Here 11 crystals that contain sodium are searched for a longitudinal speed of sound of 6.1 km/s, within 0.1 km/s, with one candidate at a time calculated by MACE-MPA-0 in MACE.

Earlier calculations provide the volume per atom for every candidate, as collected in the following table.

| candidate | structure | volume per atom (Å³) |
|---|---|---|
| Na2VBiO6 | R3 | 12.46 |
| KNaSb2O6 | R3 | 15.04 |
| NaZr2BiO6 | C2/m | 17.80 |
| Na2NbSbO6 | R3 | 13.55 |
| NaLaTi2O6 | Fm-3m | 11.90 |
| NaLiLa2Sn4O12 | Pm | 13.14 |
| NaTaO3 | R3c | 12.25 |
| Na4Mg4Sb3P | Cm | 31.02 |
| Na5In3O4 | I4/mmm | 17.37 |
| NaScSn2O6 | C2/m | 14.74 |
| NaCu3O2 | R-3m | 14.78 |

The choice is guided by earlier results for crystals that contain sodium: in these, a larger volume per atom mostly comes with a lower longitudinal speed of sound.

The first candidate is KNaSb2O6, and its longitudinal speed of sound comes out as 4.5 km/s.

Too low a result calls for a smaller volume per atom, and NaLaTi2O6, with 11.90 Å³, gives 8.1 km/s.

By a linear estimate from the last two results, the target corresponds to a volume per atom of about 13.64 Å³. The closest remaining candidate, Na2NbSbO6 at 13.55 Å³, gives 5.1 km/s.

A straight line through the last two results puts the target at a volume per atom of about 13.00 Å³. Of those left, NaLiLa2Sn4O12 comes nearest (13.14 Å³), and it gives 6.1 km/s.

The crystal thus meets the target within the tolerance, and the search ended.